Goal: find the share of Mg replaced by Zn at which MgO (rock salt) has a density of 3.662 g/cm³ (±0.200 g/cm³). All runs used PBEsol in GPAW 26.7.0. Runs are only available at 0, 25, 50, 75 and 100 %.

I started at 25 % and got 4.434 g/cm³. Too high, but one run can't show which way to move. A second run at 50 %: 5.288 g/cm³. The last two runs, joined by a straight line, put the target near 2 %. The closest available, 0 %, gives 3.567 g/cm³. Close enough to 3.662 g/cm³, so that ends the search after three runs.